Here the question is at what strain along [1-100] under uniaxial stress the volume per atom of ScAl2N3 (P3m1) comes to 11.71 Å³ within 0.01 Å³, and it is answered by PBEsol calculations run in the unnamed plane-wave code. Only the settings 0, +1.5, +3 and +4.5 % were accessible in the calculations.

The first run, at 0 %, gives 11.65 Å³. So far the result is too low, and stretching a crystal usually gives it more volume. The search therefore moves to +1.5 %, where the value is 11.71 Å³. This lies within the tolerance, so the search ends here.